## Tuning the maximum zone-centre phonon frequency without LO shift of ZnO (zinc blende) by biaxial strain in the (111) plane

At which biaxial strain in the (111) plane does the maximum zone-centre phonon frequency without LO shift of ZnO (zinc blende) come to 673 cm⁻¹, within 1 cm⁻¹? We answer this with calculations using Tersoff in LAMMPS 22 Jul 2025. The setup permits runs at -1.5, -1, -0.5 and 0 %. No intermediate or further settings enter the calculation.

The first run, at −1.5 %, gives 677 cm⁻¹. An extreme setting opens the search, and its result exceeds the target. The remaining candidates therefore all lie on one side. The protocol now runs −0.5 % and records 667 cm⁻¹.

Drawing a straight line through the last two results, we expect the target at about −1.10 %. The run at −1 %, the nearest setting, yields 673 cm⁻¹. That meets the tolerance, so no further run is needed.